**Finding the share of O replaced by F that gives MgZn2CdO4 (Pm) a chosen distance to the site's neighbours**

For MgZn2CdO4 (Pm), the question is which share of O replaced by F brings the distance to the site's neighbours to 2.2440 Å within 0.0008 Å. Calculations with PBE in Quantum ESPRESSO were used to find out. The calculations were limited to the settings 0, 6.25, 12.5 and 25 %. Any answer therefore refers to one of these values rather than to a point in between.

The search began with a run at 25 %, giving 2.2552 Å. The first run used the setting at one end of the available range, and the value it gave was too high. This meant that only the settings on one side of it were left to try, so the next run used 6.25 %, which gave 2.2420 Å. The target lies between the results at 6.25 % and 25 %, so the next run was at 12.5 %, between the two. It gives 2.2439 Å. The result is within the tolerance of the target, so the search finished after three runs. An interpolation between the runs suggests that exactly 2.2440 Å corresponds to about 12.61 %.

The following table brings together all of the runs, listed in the order they were completed.

\begin{tabular}{lr}
\hline
share replaced (\%) & mean distance to neighbours (Å) \\
\hline
25 & 2.2552 \\
6.25 & 2.2420 \\
12.5 & 2.2439 \\
\hline
\end{tabular}